At which strain along [11-20] under uniaxial stress does the maximum zone-centre phonon frequency without LO shift of GeSiC2 (P-6m2) come to 913.96 cm⁻¹, within 1.00 cm⁻¹? Calculations with rev-vdW-DF2 in Quantum ESPRESSO answer this. Runs are available only at the following settings: -1, -0.5, 0, +0.5 and +1 %.

Run 1 at -0.5 %: 920.23 cm⁻¹.

With the value too high and no direction yet known, the next setting is 0 %. Result: 913.35 cm⁻¹.

The target of 913.96 cm⁻¹ is met within tolerance, and the search stops here.